## Screening crystals that contain iodine for a target mean nearest-neighbour distance

The aim is to find, among 10 crystals that contain iodine, one with a mean nearest-neighbour distance of 2.8782 Å, to within 0.0400 Å. The mean nearest-neighbour distance is calculated with rev-vdW-DF2 in Quantum ESPRESSO, one candidate at a time. The mean atomic mass of each candidate is already known and is listed below.

```
candidate	mean atomic mass (u)
HgI (zinc blende)	163.75
GaAuIN (R3m)	101.90
HgPb2I6 (P3m1)	152.93
InI (Cmcm)	120.86
TlI (rock salt)	165.64
HgI (CsCl type)	163.75
BaIBr (P3m1)	114.71
NbSbI (P-6m2)	113.86
GeI2 (CdI2 type)	108.81
Cu2SeI2 (Pmmm)	91.97
```

In crystals that contain iodine, as earlier results show, a larger mean nearest-neighbour distance mostly accompanies a higher mean atomic mass. The search uses this as a guide.

Candidate one is BaIBr: 3.3025 Å. That is too high. The next candidate has a lower mean atomic mass: Cu2SeI2 (91.97 u), which gives 2.4451 Å. A straight line through the last two results puts the target at a mean atomic mass of about 103.46 u. Of those left, GaAuIN comes nearest (101.90 u) and gives 2.5109 Å. The result falls short, so a higher mean atomic mass is tried: NbSbI, at 113.86 u, gives 2.8571 Å. The search ends with this crystal, which meets the target after four runs.